Ca2PI (R-3m): search over biaxial strain in the (11-20) plane for a target band gap

The question was at which biaxial strain in the (11-20) plane the band gap of Ca2PI (R-3m) came to 2.373 eV, within 0.010 eV. This was answered by HSE06@PBE calculations in GPAW. Structures used here came from an earlier relaxation with PBEsol. Only the settings -2.4, -1.6, -0.8 and 0 % were available for runs.

Started at 0 %. Result: 2.434 eV. The result of the first run, made at an end of the range of settings, was too high. That left only the settings on one side. −1.6 % was tried next and gave 2.307 eV. From a straight line through the last two points, the target lay at about −0.77 %. At −0.8 %, the nearest available setting, the result was 2.373 eV. That met the target within the tolerance. The search was closed after three runs.